Finding a target band gap among crystals of space group C2

We search among 8 crystals of space group C2 for one with a band gap of 1.211 eV within 0.040 eV, computing one candidate after the other with revPBE+D3(BJ) in Quantum ESPRESSO. Before these calculations, PBEsol relaxes the crystal structures.

Each candidate comes with a known mean atomic mass, listed below.

```
candidate	mean atomic mass (u)
Cu2IN	67
MgZn2Cd3O6	49
MgZn4CdO6	41
MgZn5O6	37
Mg3Zn2HgO6	42
MgCd5O6	57
Cu2BrN	55
MgZnCd4O6	53
```

Earlier results for crystals of space group C2 show that those with a higher mean atomic mass mostly have a smaller band gap. We use this to guide the choice.

1. The search begins with Cu2IN and obtains 0.000 eV.
2. The value lies below the target, so the next candidate has a lower mean atomic mass: Mg3Zn2HgO6 at 42 u, giving 1.099 eV.
3. Since the value is too low, we choose MgZn4CdO6, with a lower mean atomic mass of 41 u, and obtain 0.912 eV.
4. The rule of thumb fails for MgZn4CdO6: its result moves away from the target. The mean atomic mass is not all that counts, and the search continues. Since the value is too low, we choose MgZn5O6, with a lower mean atomic mass of 37 u, and obtain 1.233 eV.

With this the target 1.211 eV is reached, and this crystal is our answer. The search uses four runs.